## Finding the share of Ni replaced by Pd that gives LaNi5 (P6/mmm) a chosen formation energy

Which share of Ni replaced by Pd gives LaNi5 (P6/mmm) a formation energy of -0.3287 eV/atom, within 0.0100 eV/atom? Runs with PBEsol in Quantum ESPRESSO 7.5 settle it. Runs are possible only at the following settings: 0, 20, 60, 80 and 100 %.

The first run, at 0 %, gives -0.2530 eV/atom.

Starting at the extreme setting left a value that is too high. Every remaining setting lies on one side. The next run uses 20 % and gives -0.3305 eV/atom. This meets the target of -0.3287 eV/atom within the tolerance, and the search ends after two runs.